The task is to find a strain along [100] under uniaxial stress for GaTlTeSe (Fmmm). At that strain along [100] under uniaxial stress, the transverse strain should be −0.251 %, within 0.050 %. Calculations with PET-OMat-S in UPET answer this. The settings at which a calculation may be performed are restricted to -2, -1, +1 and +2 %.

The first run is at +2 %. It gives −0.464 %. So far the result was too low. It is known that a crystal that is stretched in one direction usually shrinks across it. That pointed to −1 % as the next setting. The run gave 0.254 %. A linear estimate puts the target near +1.1 %. The nearest setting available is +1 %. There the result is −0.223 %. The target is met within the tolerance. That ends the search after three runs.